Here we have 12 crystals of three elements, and we want the one whose effective electron mass is 0.351 mₑ, give or take 0.009 mₑ. The effective electron mass of each candidate gets calculated with r2SCAN in the unnamed plane-wave code, one after the other. So we start from what earlier calculations give for the minimum direct gap of each candidate:

```
candidate,structure,minimum direct gap (eV)
HgPb2Cl6,I4/mmm,2.24
Sr3Hf2O7,I4/mmm,4.41
Al3InN4,P3m1,1.86
MgZnTe2,P3m1,1.83
MoTe3O12,P4/mmm,0.77
Cs6Cl4O,R-3c,2.52
KCdF3,cubic perovskite,5.69
BaZn3O4,Cmmm,0.74
GeSn3O8,P312,2.85
Sc2InN3,Immm,2.08
SrCa2As2,P-3m1,2.30
Mg5Sn2O7,C2/m,1.53
```

Going by earlier results for crystals of three elements, those whose minimum direct gap is larger mostly have an effective electron mass that is larger. That steers the next pick. First up is SrCa2As2, at 0.713 mₑ. The value is too high. A crystal with a smaller minimum direct gap is taken next, BaZn3O4 (0.74 eV), and gives 0.345 mₑ. That matches 0.351 mₑ, so the search ends here after two runs.